Ta2Nb5VN8 (P3m1): solving for the pressure at a given lattice parameter a

For Ta2Nb5VN8 (P3m1), which pressure brings the lattice parameter a to 3.08 Å, within 0.01 Å? Each trial is a PET-MAD-S 1.6 calculation in UPET. The available settings are 0, 3, 6, 9 and 12 GPa. There are no runs at any other setting.

First run, at 0 GPa: 3.15 Å. The value so far is too high. Since pressure usually shortens the lattice parameters, the next setting to try is 3 GPa, on the side that this points to. It gives 3.13 Å. The last step helped but fell short, so 6 GPa next. It gives 3.11 Å. Same direction, one step further: 9 GPa, with 3.10 Å. On a straight line through the last two results, the target sits at about 15.0 GPa. At 12 GPa, the nearest setting, we get 3.08 Å. That meets the target of 3.08 Å within the tolerance, which ends the search.